The goal is a lattice parameter b of 4.40 Å for Bi2Te3 (C2/m), within 0.01 Å, by adjusting the share of Bi replaced by Sb. The runs below were done with PET-OMat-S+D3(BJ) in UPET 0.3.1. Only the following settings can be run: 0, 25, 50 and 75 %.

The first run, at 25 %, gives 4.37 Å. Since the result is too low and a single run cannot tell the direction, I checked 75 % as well. The result there is 4.32 Å. That moved away from the target, so I went to the other side, to 0 %, which gives 4.40 Å. This result is close enough to 4.40 Å, and the search ends after three runs.